**Screening crystals of space group I-4m2 by density**

The aim was to find, among 11 crystals of space group I-4m2, one whose density is 3.64 g/cm³ to within 0.10 g/cm³, calculating candidates one after another with PBEsol in Quantum ESPRESSO. We already had the mean atomic mass of each candidate, listed here.

| candidate | mean atomic mass (u) |
|---|---|
| Cd4HgSe5 | 105 |
| Cd2Co3O5 | 48 |
| TiNbCN | 42 |
| ZrCoNiSi2 | 53 |
| Al3AsN2 | 31 |
| Hg3SeS2 | 124 |
| NbAlO4 | 31 |
| SrNiCuAs2 | 72 |
| Y2AsPO8 | 34 |
| CaGaCuP2 | 47 |
| ScNbO4 | 34 |

Earlier results for crystals of space group I-4m2 show that those with a higher mean atomic mass mostly have a higher density, which guides the choice among these candidates. For Cd2Co3O5, the first candidate, the density is 6.25 g/cm³. Since the result is too high, we chose Al3AsN2, whose mean atomic mass is lower at 31 u, and obtained 3.71 g/cm³. This is within the tolerance, so the crystal sought has been found after two runs.